The density of ZrHfO4 (P2_1/m) is to be brought to 8.35 g/cm³, within 0.02 g/cm³, by adjusting the biaxial strain in the (001) plane. Each setting is calculated with PET-OMat-S+D3(BJ) using UPET. Calculations are available only at the following settings: -1.6, -0.8, 0, +0.8 and +1.6 %.

The first setting tried is 0 %, and the value there is 8.27 g/cm³.

The next run uses −0.8 % and gives 8.36 g/cm³. This choice follows from the value so far being too low, since stretching a crystal usually lowers its density. This value is acceptable, being within the tolerance, and the search concludes with two runs in all.